### Screening crystals that contain selenium for a target mean nearest-neighbour distance

Target: a mean nearest-neighbour distance of 2.525 Å, within 0.010 Å. Candidates: 10 crystals that contain selenium. Method: rev-vdW-DF2 in Quantum ESPRESSO 7.5, one candidate per run.

The known mean atomic masses of the candidates are as follows.

```
candidate,mean atomic mass (u)
TaW3Te2Se6 (P-6m2),122
CdSiSe2 (P-6m2),75
Al2SeS (R3m),41
ReTeSe (P-6m2),131
PdSeS (Pca2_1),72
In2TeSe (P3m1),109
PdSe2O5 (C2/c),43
HfSnSeS3 (P3m1),79
Zr2HfNbSe8 (P2/m),90
W2TeSe2S (P3m1),114
```

For crystals that contain selenium, mean atomic mass and mean nearest-neighbour distance mostly rise together in earlier results. A higher mean atomic mass therefore suggests a larger mean nearest-neighbour distance.

The search begins with In2TeSe, which gives 2.766 Å. Too high, so a crystal with a lower mean atomic mass is tried: HfSnSeS3, at 79 u, which gives 2.591 Å. A straight line through the last two results puts the target at a mean atomic mass of about 68 u. Of the remaining candidates, PdSeS comes nearest, at 72 u. It gives 2.302 Å. A straight line gives about 77 u for the mean atomic mass. Among the remaining crystals, CdSiSe2 (75 u) is nearest. The result is 2.526 Å. The result is close enough to 2.525 Å, so this is the crystal looked for.